Calculations with SevenNet-0 in SevenNet are used to find the biaxial strain in the (0001) plane at which the mean nearest-neighbour distance of Al2GaInO6 (R3) equals 1.934 Å to within 0.002 Å. Only the settings -1.5, -0.75, 0, +0.75 and +1.5 % were available for the runs.

With 0 % as the first setting, the result is 1.926 Å. It is known that stretching a crystal usually moves its atoms apart. With the present value too low, the next run therefore uses +0.75 %, which yields 1.935 Å.

Here the tolerance is met, and the search stops after two runs in total. By interpolation between the runs, the exact value of 1.934 Å corresponds to about +0.667 %.